Finding a crystal with a given density among crystals that contain germanium

Goal: a density of 7.781 g/cm³ (tolerance 0.300 g/cm³) among 14 crystals that contain germanium. Method: MACE-MPA-0 in MACE 0.3.16, one candidate per run. I list the candidates with their mean atomic mass, which was available before the search.

| candidate | mean atomic mass (u) |
|---|---|
| MgGe2TeO6 (Fm-3m) | 39 |
| Co2Si2Ge (I4/mmm) | 49 |
| Ni2PdPtSi2Ge2 (Pm) | 78 |
| LiFe6SiGe3 (R3m) | 53 |
| ZrTiGe2S8 (Immm) | 45 |
| Y3GeN3O2 (Fmm2) | 46 |
| Si2GeSnO8 (Cmm2) | 31 |
| Zn2SiGeSb4 (Pc) | 90 |
| Co5Pt3SiGe3 (P3m1) | 94 |
| PdPt3SiGe (Pmma) | 132 |
| Al2Ni9Ge (P4/mmm) | 55 |
| CaSiGe2S5 (Cm) | 42 |
| Cr3Ge (Pm-3n) | 57 |
| GeSnS2O2 (Cmmm) | 48 |

For crystals that contain germanium, earlier results show that a higher mean atomic mass mostly goes with a higher density, and I choose the next candidate on that basis.

I started with Y3GeN3O2 and obtained 5.802 g/cm³.

Since the value falls short of the target, I took Cr3Ge, whose mean atomic mass is higher at 57 u. The result was 7.864 g/cm³.

With this result inside the tolerance, I have found the crystal, after two runs.